The aim here is to find the biaxial strain in the (0001) plane at which Ti2O (CdI2 type) has a volume per atom of 11.45 Å³, within 0.03 Å³. The volume per atom was calculated with PET-OMAD-S in UPET. Only the settings -4.5, -3, -1.5 and 0 % are accessible in these calculations.

A first run at 0 % gives 11.88 Å³. At this point the value is too high. It is known that stretching a crystal usually gives it more volume. Following this, we chose -3 %, which gives 11.47 Å³. This is within the tolerance, so the search is complete.